For ZrTi2NbSi8 (Pm), the strain along [100] under uniaxial stress is sought at which the transverse strain equals -0.59 % to within 0.06 %. The runs use PBE in VASP. Calculations can be done at -2, -1, +1 and +2 % and at no other setting.

The first value, obtained at +1 %, is -0.30 %. It is known that a crystal that is stretched in one direction usually shrinks across it. With the current value too high, the search continues at +2 %, which yields -0.60 %. With this value the target of -0.59 % is met, and no further run is needed.